**Band gap of crystals that contain caesium and selection of a candidate**

For 14 crystals that contain caesium, the task is to find one whose band gap equals 5.1 eV within 0.2 eV, by calculating the band gap of single candidates in VASP with HSE06. These calculations start from structures relaxed with a different method, PBEsol.

The mean atomic mass is known for all candidates, as shown in the table.

| candidate | structure | mean atomic mass (u) |
|---|---|---|
| CsNa3I4 | Pm-3m | 88.69 |
| Cs4SnTe4 | P-43m | 128.97 |
| Cs2MnF4 | I4/mmm | 56.68 |
| Cs2AgBiBr6 | P4/mmm | 106.21 |
| Cs2InBiF6 | Fm-3m | 70.36 |
| CsHgBr3 | cubic perovskite | 114.64 |
| Cs2CdPbBr6 | Fm-3m | 106.49 |
| Cs2InAgBr3Cl3 | Cmmm | 83.46 |
| Cs2TiAg2S4 | P4_2/mcm | 73.07 |
| Cs2ScCuCl6 | P-3m1 | 58.70 |
| CsMgCl3 | R-3m | 52.71 |
| CsSnBrCl2 | P4/mmm | 80.48 |
| Cs2TiCl6 | Fm-3m | 58.49 |
| Cs2AlInCl6 | Fm-3m | 62.03 |

The choice of candidates is guided by earlier results for crystals that contain caesium, in which a higher mean atomic mass mostly goes with a smaller band gap.

CsSnBrCl2 was calculated first and yielded 1.0 eV.

To bring the value up, the next pick had a lower mean atomic mass. It was Cs2MnF4, whose mean atomic mass was 56.68 u, and the result was 5.2 eV.

The value falls within the tolerance, so the search was stopped at this crystal.